Search for a target minimum optical phonon frequency among crystals with the Heusler structure that contain tin

For 10 crystals with the Heusler structure that contain tin, the question is which one reaches a minimum optical phonon frequency of 114.57 cm⁻¹ within 3.00 cm⁻¹. One candidate after another is calculated with MACE-MPA-0, using MACE. The following table lists the mean nearest-neighbour distance of each candidate, known from earlier calculations.

| candidate | mean nearest-neighbour distance (Å) |
|---|---|
| HfAu2Sn | 2.982 |
| Ac2ZnSn | 3.484 |
| CoRu2Sn | 2.668 |
| LiPdSn2 | 2.951 |
| Ni2PdSn | 2.636 |
| HfPt2Sn | 2.883 |
| AuPd2Sn | 2.828 |
| LiCo2Sn | 2.581 |
| Au2PdSn | 2.891 |
| MnAg2Sn | 2.899 |

Previous results show a trend within crystals with the Heusler structure that contain tin: a larger mean nearest-neighbour distance mostly goes with a lower minimum optical phonon frequency. The search uses this to choose.

1. The search starts with HfAu2Sn, whose minimum optical phonon frequency is found to be 65.71 cm⁻¹.
2. The value is below the target. Moving to a smaller mean nearest-neighbour distance, the search turns to Ni2PdSn (2.636 Å), which gives 130.65 cm⁻¹.
3. From a straight line through the two latest points, a mean nearest-neighbour distance of about 2.722 Å is expected to meet the target. Next comes CoRu2Sn, whose mean nearest-neighbour distance of 2.668 Å is the closest available, with a result of 125.23 cm⁻¹.
4. The value is above the target. Moving to a larger mean nearest-neighbour distance, the search turns to AuPd2Sn (2.828 Å), which gives 101.30 cm⁻¹.

The search ended without a match. Based on the results gathered and the rule that guided the search, the wanted crystal was expected to have a mean nearest-neighbour distance between 2.668 Å and 2.828 Å, yet none of the untried candidates fell within that range. The closest result was that of CoRu2Sn, at 125.23 cm⁻¹.